# Finding the biaxial strain in the (001) plane that gives Fe4Co3Ni (Cmmm) the wanted density

At which biaxial strain in the (001) plane does the density of Fe4Co3Ni (Cmmm) reach 8.36 g/cm³, within 0.01 g/cm³? We answer this with calculations using MEAM in LAMMPS 22 Jul 2025. We can only run the calculations at the following settings: -1.5, -1, -0.5 and 0 %. Values in between are not available.

The calculation at 0 % comes first and gives 8.20 g/cm³. Our result is too low, so we need to move the setting. We know that stretching a crystal usually lowers its density. That points us to −1 %, which gives 8.30 g/cm³. With a straight line through the two latest results, we expect the target near −1.60 %. The nearest setting we have is −1.5 %, and there we get 8.36 g/cm³. We have hit the target of 8.36 g/cm³ closely enough, so no more runs are needed. In total the search took three runs.